**Search for a target shear modulus among crystals that contain carbon**

The shear modulus of 16 crystals that contain carbon is calculated one candidate at a time, with PET-OMat-S in UPET 0.3.1, until one comes within 6.00 GPa of 58.01 GPa. The table below lists the formation energy of each candidate as obtained in earlier calculations.

\begin{tabular}{lr}
\hline
candidate & formation energy (eV/atom) \\
\hline
Ti2NbCN2 (I4mm) & -1.25 \\
Ti4CN3 (P4/mmm) & -1.58 \\
Si6Sn5C (Cm) & 0.27 \\
VWC (Pna2\_1) & -0.33 \\
Ti2VCN2 (P-3m1) & -1.24 \\
ZrHf3Nb2C3N3 (Pm) & -1.28 \\
KAgMo2C2 (P-6m2) & 0.47 \\
CrMoC (I-4m2) & 0.01 \\
SiC (P6\_3mc) & -0.26 \\
WMoC (I4\_1md) & -0.01 \\
Hf6VSiC4 (P-6m2) & -0.72 \\
Hf3V2CN4 (R-3m) & -1.37 \\
Si8GeSn2C (Cm) & 0.32 \\
Si3C (P-4m2) & 0.23 \\
Mn6Ga2CN (P4/mmm) & -0.26 \\
Mg2Mn6CN (P4/mmm) & -0.13 \\
\hline
\end{tabular}

For crystals that contain carbon, a higher formation energy has in earlier results usually been accompanied by a lower shear modulus. The next candidate was selected accordingly.

SiC is calculated first and gives 185.18 GPa. This result is too high, so a crystal with a higher formation energy is taken next: KAgMo2C2, with 0.47 eV/atom. It gives 55.12 GPa. Its value lies within the tolerance, and it is thus the crystal sought.